Which of 16 crystals of space group I-42m that contain selenium has a density of 6.1 g/cm³, within 0.1 g/cm³? We calculate the density with PBEsol in VASP, one candidate at a time.

The mean atomic mass of every candidate is already known:

```
candidate   mean atomic mass (u)
Zn2SeS                        60
Mg2InAgSe4                    73
Mg2AlCuSe4                    57
MgAl2Se4                      56
ZrZnCu2Se4                    75
MgIn2Se4                      81
Rb2ScInSe4                    81
GaCd2AgSe4                    90
CdCu2GeSe4                    79
AlCd2AuSe4                    96
TiZnCu2Se4                    70
Cu3SbSe4                      79
MnCu2SnSe4                    77
Na2BeSnSe4                    61
In2CdSe4                      94
Zn2InCuSe4                    78
```

Among crystals of space group I-42m that contain selenium, earlier results show that a higher mean atomic mass mostly goes with a higher density. This guides the choice. The first calculation treats Cu3SbSe4 and yields 5.9 g/cm³. The result stays under the target. The next candidate, Rb2ScInSe4, has a higher mean atomic mass (81 u) and gives 4.6 g/cm³. The result for Rb2ScInSe4 breaks the expected trend and moves away from the target, so more than the mean atomic mass counts. Since the value is too low, we choose AlCd2AuSe4, whose mean atomic mass is higher at 96 u. Its result is 6.1 g/cm³. This crystal meets the target of 6.1 g/cm³. The search ends after three runs.